# A search among crystals that contain tin for a given effective hole mass

The target is an effective hole mass of 0.694 mₑ, within 0.030 mₑ. There are 11 crystals that contain tin to choose from. Each is calculated in turn with r2SCAN in VASP.

We start from known values of the minimum direct gap. Earlier calculations give them for all candidates, as listed below.

```
candidate	structure	minimum direct gap (eV)
Si3Ge2Sn	P3m1	0.464
HfSnPb2O6	Pmm2	3.289
Mg4GeSnO8	P2/m	3.934
ZnSnAsP	I2_12_12_1	0.756
TiSnPb2O6	Fm-3m	3.111
KSnSb	P6_3mc	0.556
BaZrTiSnO6	P4mm	2.357
In2Sn2O7	Fd-3m	1.058
HfSnS3O	Cm	0.800
SnS2	I-42d	2.362
Ge3Sn3N8	R-3m	0.912
```

For crystals that contain tin, earlier results link the minimum direct gap and the effective hole mass. A larger minimum direct gap mostly means a larger effective hole mass. The choice of candidates follows this rule.

1. We start with HfSnPb2O6, which gives 0.937 mₑ.
2. Too high. A crystal with a smaller minimum direct gap is next. SnS2 has 2.362 eV and gives 0.682 mₑ.

This matches the target of 0.694 mₑ. The search stops with this crystal.